# Share of Al replaced by Ga required for a target band gap of AlN (wurtzite)

Calculations with PBEsol in the unnamed plane-wave code determine the share of Al replaced by Ga at which the band gap of AlN (wurtzite) comes to 2.01 eV, within 0.07 eV. Settings other than 0, 33.3, 66.7, 83.3 and 100 % are not available.

At 33.3 %, the first result is 3.35 eV.

The result exceeds the target, and one run cannot show the way, so a run at 0 % follows. It yields 4.09 eV.

The last two runs, joined by a straight line, reach the target at about 94 %. The run at 100 %, the nearest setting, yields 1.88 eV.

With the target between the results at 33.3 % and 100 %, the next run at 83.3 % gives 2.24 eV.

The search ends without a match. Settings 83.3 % and 100 % are neighbours whose results bracket 2.01 eV, yet both fall outside the tolerance. Closest is 100 %, at 1.88 eV, and a straight line between the two results meets the target near 94 %.